## Crystals that contain aluminium screened by formation energy

The task is to find, among 11 crystals that contain aluminium, one with a formation energy of -0.552 eV/atom, within 0.020 eV/atom. Candidates are calculated one after another with optB88-vdW in SIESTA 5.4.2. The following table lists the candidates together with their known mean atomic mass.

<table>
<tr><th>candidate</th><th>structure</th><th>mean atomic mass (u)</th></tr>
<tr><td>AlIn4As5</td><td>R3m</td><td>86</td></tr>
<tr><td>Al4AsP3</td><td>Amm2</td><td>34</td></tr>
<tr><td>Al2GaAsP2</td><td>P3m1</td><td>43</td></tr>
<tr><td>AlNiCuIr</td><td>R3m</td><td>85</td></tr>
<tr><td>Al2CoNi</td><td>Cm</td><td>43</td></tr>
<tr><td>AlCu2Ag</td><td>R3m</td><td>65</td></tr>
<tr><td>AlNi</td><td>CsCl type</td><td>43</td></tr>
<tr><td>AlCo</td><td>CsCl type</td><td>43</td></tr>
<tr><td>AlAs</td><td>zinc blende</td><td>51</td></tr>
<tr><td>AlNiRhIr</td><td>R3m</td><td>95</td></tr>
<tr><td>BaAlSi</td><td>P-6m2</td><td>64</td></tr>
</table>

For crystals that contain aluminium, earlier results suggest that the formation energy is mostly higher where the mean atomic mass is higher. We use this as a guide.

The first candidate is AlNi, and its formation energy comes out as -0.668 eV/atom. Since the result is below the target, the next candidate should have a higher mean atomic mass. We choose BaAlSi (64 u), which gives -0.545 eV/atom. The result is within the tolerance, so this is the crystal we were looking for.